Our aim is a mean nearest-neighbour distance of 2.430 Å for NiPdGe2 (Pmn2_1), within 0.001 Å. The setting to vary is the shear strain between [100] and [001], and each run is a PET-OMat-S calculation in UPET 0.3.1. Runs can be done at 0, +1.8, +3.6 and +5.4 %, but not at any setting in between or beyond.

The first run, at 0 %, gives 2.440 Å. Starting at one end of the range gave a value above what we want. From here the search can only go one way, so we try +3.6 %. The result is 2.433 Å. A straight line through the last two runs reaches the target at about +5.1 %. The nearest available setting is +5.4 %, which gives 2.430 Å. This lies within the tolerance, and we stop here after three runs.